Finding the shear strain between [100] and [001] that gives BaTiO3 (Amm2) a target maximum zone-centre phonon frequency without LO shift

This page tracks a search for the shear strain between [100] and [001] that brings the maximum zone-centre phonon frequency without LO shift of BaTiO3 (Amm2) to 534.77 cm⁻¹ within 0.90 cm⁻¹, with each run done in the unnamed code at the PBEsol level. Because runs can only be done at 0, +1.12, +2.25 and +3.38 %, the question has to be settled at one of these settings.

The search begins at +2.25 %, where the value is 528.67 cm⁻¹.

Since the value is too low and one point alone gives no direction, we try +3.38 % next, which yields 535.36 cm⁻¹.

With that, the result sits within the tolerance of the target, and the search closes after two runs.

An interpolation between the runs places the exact value of 534.77 cm⁻¹ at about +3.28 %.